This search looked for a crystal among 8 crystals of four elements whose effective electron mass was 0.15 mₑ to within 0.03 mₑ. Each candidate was calculated separately with r2SCAN in VASP 6.6.1.

The following values of band gap, one per candidate, came from earlier calculations.

```
candidate   structure  band gap (eV)
CsRbPtCl6       F-43m          2.196
MgSn3C4N8        R-3m          0.885
MnTl4SnF12       R-3m          2.814
In2Cd3SnO8         Cm          0.573
Si2Ge3SnC6         Cm          1.446
YSc3In4N8        P3m1          1.326
AlGa4InAs6       P3m1          0.538
Sr2HfSnO6        I4/m          4.947
```

For crystals of four elements, earlier results indicated that effective electron mass mostly rose with band gap, with a larger band gap giving a larger effective electron mass. Candidates were chosen accordingly.

The first calculation, for Si2Ge3SnC6, gave 0.31 mₑ. The value was too high. The search moved to a smaller band gap with YSc3In4N8 (1.326 eV), which gave 0.22 mₑ. Since the last result exceeded the target, In2Cd3SnO8 was tried next, as its band gap of 0.573 eV was smaller. It gave 0.16 mₑ. In2Cd3SnO8 met the target with 0.16 mₑ, after three runs.